## Setting the density of SnSe (Pnma) by variation of share of Sn replaced by Ge

The aim was to find the share of Sn replaced by Ge at which the density of SnSe (Pnma) reached 6.027 g/cm³, within 0.030 g/cm³. This was determined by calculations with rev-vdW-DF2 in VASP. Runs were possible only at the following settings: 0, 25, 62.5, 87.5 and 100 %.

Starting at 62.5 %, the calculation gave a value of 5.619 g/cm³.

The value was below the target. To establish the direction of change, a second run was made at 87.5 %, and it gave 5.429 g/cm³.

From a linear estimate based on the last two runs, the target was expected at about 9 %. The next run, at 0 %, gave 6.027 g/cm³.

As this was within the tolerance, the search stopped at that point.

The runs described above are listed below in the order in which they were made.

| share replaced (%) | density (g/cm³) |
|---|---|
| 62.5 | 5.619 |
| 87.5 | 5.429 |
| 0 | 6.027 |